At what share of S replaced by Se does the lattice parameter c of GaAg2BS4 (I-4) reach 9.94 Å, within 0.01 Å? Calculations with LDA in CP2K were used to find out. Calculations are available only at the following settings: 0, 25, 50, 75 and 100 %.

The search begins at 50 %, which gives 9.92 Å. Too low so far, and one point is not enough to choose a direction. The second run, at 25 %, gives 9.70 Å. The last step went the wrong way, so the next run is at 75 %, on the other side. It gives 9.97 Å. Here the available settings are simply too coarse. The target of 9.94 Å falls between neighbouring settings 50 % and 75 %, and neither result is within the tolerance. Interpolating in a straight line gives about 60 %. The closest actual result is 9.92 Å, for 50 %.